## CaF2 (fluorite): adjusting the strain along [001] under uniaxial stress to match a given volume per atom

Here is a search problem. For CaF2 (fluorite), at which strain along [001] under uniaxial stress does the volume per atom come to 13.31 Å³ within 0.01 Å³? The runs use r2SCAN+D3(BJ) in GPAW. The available settings are limited to 0, +1, +2 and +3 %.

As a starting point we take +1 %, which gives 13.39 Å³. With the result too high, we use a piece of physics: stretching a crystal usually gives it more volume. That puts the next setting at 0 %, and the calculation gives 13.32 Å³. The result falls within the tolerance, so the search is finished after two runs.